We have 11 films that contain sulfur and want the one whose electron affinity is 3.75 eV, give or take 0.10 eV. Using PBE in CP2K 2026.2, we compute the electron affinity candidate by candidate. For the structures, we relied on a prior relaxation with PBEsol. From earlier calculations we already know the band gap of each candidate:

| candidate | crystal structure | film | band gap (eV) |
|---|---|---|---|
| ZrS2(001) | P2_1/c | 6.2 Å | 1.234 |
| Ge5Te3S2(010) | Cm | 8.0 Å | 0.777 |
| NaBiS2(010) | Fdd2 | 8.7 Å | 0.891 |
| Na2S(001) | Pnma | 12.5 Å | 1.938 |
| SnPbSeS(11-20) | P3m1 | 4.1 Å | 1.383 |
| LiCuS2(100) | Pnnm | 8.8 Å | 0.724 |
| Pb4TeSe2S(110) | P4mm | 9.2 Å | 0.489 |
| KHS(010) | P2_1/m | 9.7 Å | 3.128 |
| Cd4Te2SeS(010) | Cm | 4.4 Å | 2.116 |
| CoSbS(100) | Pmn2_1 | 3.6 Å | 0.227 |
| CdPbSeS(11-20) | R3m | 4.2 Å | 1.704 |

For films that contain sulfur, earlier results suggest a simple rule: a larger band gap mostly means a smaller electron affinity. We follow it here.

The first candidate, CdPbSeS(11-20), comes out at 3.47 eV. Below the target, so we choose SnPbSeS(11-20), whose band gap of 1.383 eV is smaller, and obtain 3.51 eV. That is too low, so next we take a crystal with a smaller band gap: ZrS2(001), whose band gap is 1.234 eV. It gives 5.29 eV. Let's close this search. Our rule and the runs so far tell us the right crystal should sit between 1.234 eV and 1.383 eV in band gap. There is no remaining candidate in that interval. Of everything we computed, SnPbSeS(11-20) came closest, with 3.51 eV.